Which pressure brings the minimum direct gap of CaF2 (fluorite) to 8.2 eV, within 0.1 eV, can be answered with LDA calculations in SIESTA 5.4.2, and that is what was done here. We can run the calculation at 0, 5, 10 and 20 GPa and at no other setting.

A first calculation at 0 GPa comes out at 7.6 eV. The first run used the setting at the very end of the range, and its result was too low, so the search continued with the settings on the only side left, beginning with 10 GPa. It gave 8.2 eV. That meets the target within the tolerance, so we can stop here.